We search 13 crystals that contain phosphorus for one with a band gap of 2.83 eV, within 0.06 eV. Each candidate is calculated in turn with G0W0@PBE in VASP. Structure relaxation had been done separately, with PBEsol. We already know the mean atomic mass of all candidates. It is listed here.

```
candidate   structure  mean atomic mass (u)
AlBP2             R3m                  24.9
Al2GaInP4        P3m1                  45.3
GaInAsP        Pmn2_1                  72.6
In3BP4          P-43m                  59.9
B2SbP             R3m                  43.6
Ca3PN           Pm-3m                  33.0
Al2GaP3          Imm2                  36.1
B2PN               Cm                  16.7
Al2GaAsP2        Imm2                  43.4
Al6AsP5          P3m1                  32.6
Al2GaBP2N2         Pm                  28.1
Ga5InAs3P3         Pm                  65.1
AlIn4SbP4         I-4                  73.2
```

In earlier results for crystals that contain phosphorus, a higher mean atomic mass usually came with a smaller band gap. The search makes use of this. We start with AlBP2, which gives 1.18 eV. Too low, so we pick a lower mean atomic mass. For B2PN, with 16.7 u, we get 2.80 eV. This is the crystal we were after, which ends the search after two runs.